Which of these 15 crystals that contain nitrogen reaches a minimum direct gap of 4.620 eV? A miss of up to 0.200 eV is allowed. We compute the minimum direct gap of one candidate after another, using r2SCAN in the unnamed code. From earlier calculations we have the mean nearest-neighbour distance of all candidates. The table lists them.

| candidate | structure | mean nearest-neighbour distance (Å) |
|---|---|---|
| AlGa3InN5 | R3m | 1.9431 |
| YSc2AlN4 | I4/mmm | 2.1420 |
| AlBN2 | R3m | 1.6419 |
| Al3InN4 | Pm-3m | 2.1245 |
| Y2Sc3GaN6 | R3 | 2.0859 |
| YSc2GaN4 | R3m | 2.2451 |
| MgCN2 | P6_3/mmc | 1.4668 |
| AlGa2N3 | R3 | 1.9123 |
| Sc3BN4 | Cmc2_1 | 1.8631 |
| LaSc3N4 | Cmmm | 2.3133 |
| SnH5CI3N2 | Amm2 | 1.6995 |
| Y2Al2InN5 | R3m | 2.2430 |
| Si3N4 | P31c | 1.7271 |
| ScAl2InN4 | P4/mmm | 2.1465 |
| Sc2Ga5InN8 | P-42m | 1.9911 |

For crystals that contain nitrogen, earlier results link mean nearest-neighbour distance and minimum direct gap. Where the mean nearest-neighbour distance is larger, the minimum direct gap is mostly smaller. That steers the search.

1. Start with ScAl2InN4. The calculated minimum direct gap is 1.464 eV.
2. This is below the target. Next comes AlBN2, whose mean nearest-neighbour distance is smaller: 1.6419 Å. It gives 4.628 eV.

That matches 4.620 eV. The search ends after two runs.